Biaxial strain in the (100) plane needed for a chosen mean nearest-neighbour distance in Hf3Ti2N5 (C2/m)

The mean nearest-neighbour distance of Hf3Ti2N5 (C2/m) should come to 2.1706 Å, within 0.0010 Å. I search over the biaxial strain in the (100) plane, with PBE in the unnamed code. Only -1.5, -0.75, 0, +0.75 and +1.5 % can be computed, so I stay with those.

I begin with 0 % and get 2.1838 Å. The value so far is too high. Since stretching a crystal usually moves its atoms apart, I moved to −0.75 %, which gave 2.1781 Å. A straight line through the last two runs reaches the target at about −1.74 %. The nearest setting available is −1.5 %, which gives 2.1712 Å. This result is within the tolerance, so no further runs are needed.